At what biaxial strain in the (010) plane does AlAgSeS (Cc) have a minimum direct gap of 1.409 eV, to within 0.006 eV? I find out with calculations in GPAW 26.7.0, using PBE. Calculations can be done at -1.5, -0.75, 0, +0.75 and +1.5 % and at no other settings.

I start at 0 % and obtain 1.439 eV. The value is above the target. A single run does not tell me the direction, so I try +1.5 % next and get 1.383 eV. On a straight line through the last two runs the target lies at about +0.80 %, so I go to +0.75 %, the nearest setting on offer. It gives 1.411 eV. The result falls inside the tolerance, and I stop the search at this point.